Aim: find the share of Si replaced by Sn at which Si3Ge3N8 (P-6) has a volume per atom of 13.31 Å³, within 0.10 Å³. Method: PBEsol, run in GPAW. The choice is restricted to 0, 33.3, 66.7 and 100 %.

The search begins at 33.3 %, which gives 12.48 Å³. The value is below the target. With only one run the direction is unclear, so 100 % is tried next, giving 14.22 Å³. On a linear estimate the target lies at about 65 %. The nearest setting that can be used is 66.7 %. It gives 13.26 Å³. That is within the tolerance, so the search ends here.